Controlling the mean nearest-neighbour distance of BiSbTe2Se (single layer) through the biaxial strain in its plane

The aim was to find the biaxial strain in its plane at which the mean nearest-neighbour distance of BiSbTe2Se (single layer) reached 3.005 Å within 0.001 Å. This was determined from PET-OMat-S calculations in UPET. The grid of settings comprised 0, +0.5, +1 and +1.5 % only.

The initial setting was 0 %, giving 3.001 Å. The result was too low. It is known that stretching a crystal usually moves its atoms apart. The search therefore moved to +0.5 %, and this run gave 3.005 Å. This lay close enough to the target of 3.005 Å, and the search stopped after two runs.